Using PBEsol in CP2K 2026.2, we vary the pressure for GaP (R-3m) until its mean nearest-neighbour distance comes to 2.2653 Å, within 0.0040 Å. The set of possible settings is limited to 0, 4, 8 and 12 GPa.

Starting at 0 GPa, we get 2.2964 Å.

The value so far is too high. Since pressure usually brings the atoms closer together, the next run uses 8 GPa, which gives 2.2390 Å.

A straight line through the last two runs reaches the target at about 4.3 GPa. The nearest available setting is 4 GPa, which gives 2.2647 Å.

This is within the tolerance, so the search ends here.